### ScIn3O6 (R3): search over share of In replaced by Al for a target elastic constant C12

Using PBEsol in the unnamed plane-wave code, I vary the share of In replaced by Al until the elastic constant C12 of ScIn3O6 (R3) is 171 GPa to within 1 GPa. The settings open to me are 0, 33.3, 66.7 and 100 %, and nothing else.

Starting at 33.3 %, I get 164 GPa. The value is below the target. To find out which way to move, I ran 66.7 %, which gives 167 GPa. Right direction, not far enough. Next is 100 %, further on, which gives 171 GPa. This is within tolerance, so the search ends after three runs.